**Crystals that contain oxygen: selection by longitudinal speed of sound**

Among 11 crystals that contain oxygen, one with a longitudinal speed of sound of 7.651 km/s (tolerance 0.100 km/s) is sought. Candidates are calculated one by one using SevenNet-l3i5 in SevenNet.

The known mean atomic mass of each candidate is listed below.

| candidate | structure | mean atomic mass (u) |
|---|---|---|
| Mg4Ta2O9 | P321 | 40.2 |
| Cd4SiGeO8 | P3m1 | 48.5 |
| YTaSi2O8 | I-4m2 | 37.8 |
| MgZnCd4O6 | Cm | 52.9 |
| BaSrTiSnO6 | F-43m | 48.8 |
| ZrHfGeSnO8 | Pm | 49.1 |
| Ba2SrZr3O9 | P-3m1 | 52.0 |
| Mg2Zn3CdO6 | Cm | 37.8 |
| Y2AlGaO6 | P-6m2 | 37.1 |
| SrCaZr2O6 | Imm2 | 40.6 |
| TiO2 | rutile | 26.6 |

Guiding rule, from earlier results for crystals that contain oxygen: the mean atomic mass and the longitudinal speed of sound mostly move in opposite directions, so a higher mean atomic mass points to a lower longitudinal speed of sound.

The first candidate is ZrHfGeSnO8. Its longitudinal speed of sound comes out as 6.874 km/s. The result is too low. SrCaZr2O6, with a lower mean atomic mass (40.6 u), follows and gives 7.139 km/s. Below target. The next candidate, YTaSi2O8, has a lower mean atomic mass of 37.8 u and returns 7.664 km/s. This crystal meets the target, and no further candidates need to be checked.